Among 12 films that contain aluminium, we look for an ionisation energy of 6.37 eV, within 0.05 eV. Calculations with PBE in CP2K 2026.2 test the candidates one after another. Structure relaxation was done separately, with PBEsol.

Earlier calculations give the band gap of each candidate. The table lists them.

```
candidate          crystal structure    film  band gap (eV)
Al2GaInSb4(11-20)                R3m   8.8 Å            0.7
Al2In3SbAs4(010)                  Cm   6.4 Å            0.3
GaAlAs2(11-20)                   R3m  12.1 Å            0.9
Al4InAs3P2(11-20)                R3m   4.0 Å            2.0
LiAlO2(001)                 P4_12_12   7.8 Å            3.8
AlGaIn2O6(11-20)                 R-3   7.9 Å            1.4
Al2In3P5(100)                  I-4m2   6.1 Å            0.4
La2ScAlO6(11-20)                 R-3   5.6 Å            3.9
AlGaIn3As5(010)                   Cm   4.2 Å            1.6
AlGa3As2P2(010)                   Cm   3.9 Å            1.8
ScAlO3(001)                     Pnma   4.9 Å            3.4
AlN(10-10)                  wurtzite  16.2 Å            2.8
```

Earlier results for films that contain aluminium show a trend. Those with a larger band gap mostly have a higher ionisation energy. This guides the choice.

First up: Al2GaInSb4(11-20), with an ionisation energy of 4.71 eV. The value is below the target. Next is LiAlO2(001), with a larger band gap of 3.8 eV. It gives 6.38 eV. That is close enough to 6.37 eV. The search ends after two runs.